Finding the strain along [001] under uniaxial stress that gives BeSiN2 (I-42d) a chosen volume per atom

The strain along [001] under uniaxial stress is adjusted until the volume per atom of BeSiN2 (I-42d) lies within 0.006 Å³ of 8.374 Å³. Each run uses PET-OMat-S+D3(BJ) as implemented in UPET. The available runs cover the settings -1.2, 0, +1.2 and +2.4 %. No other setting can be run.

A first calculation is made at +1.2 %. It yields 8.333 Å³. It is known that stretching a crystal usually gives it more volume. With the current value too low, this fixes the side on which the next setting lies. The run at +2.4 % gave 8.377 Å³.

This result lies within the tolerance, so the search ends here. An interpolation between the runs places the exact value of 8.374 Å³ at about +2.32 %.